Among 12 crystals that contain scandium, the question is which has a transverse speed of sound of 2.4 km/s, within 0.1 km/s. To answer it, candidates are calculated in turn with PET-MAD-S 1.6 in UPET 0.3.1.

Earlier calculations give the volume per atom for every candidate, as listed below.

| candidate | volume per atom (Å³) |
|---|---|
| ScAg (CsCl type) | 20.0 |
| YSc4N5 (I4/m) | 12.0 |
| Y2ScInN4 (C2/m) | 13.3 |
| YSc2N3 (P4/mmm) | 12.5 |
| ScInN2 (Pna2_1) | 15.0 |
| ScHfN2 (R-3m) | 11.5 |
| ScCuSeS (Pmm2) | 22.4 |
| Sc3AlInN5 (P2/m) | 11.0 |
| ScCd (CsCl type) | 22.0 |
| Sc2AlRu3 (P-3m1) | 15.3 |
| Sc2InN3 (I4/mmm) | 11.8 |
| ScTaH2 (Pmmm) | 11.3 |

Within crystals that contain scandium, the transverse speed of sound has mostly been lower where the volume per atom is larger, according to earlier results. This rule, limited to crystals that contain scandium, steers the choice of candidates.

The search starts with ScCuSeS, which gives 1.8 km/s. Since the result lies below the target, we turn to a crystal with a smaller volume per atom. This is ScAg, at 20.0 Å³, and it gives 2.4 km/s. The search ends with this crystal, after two runs.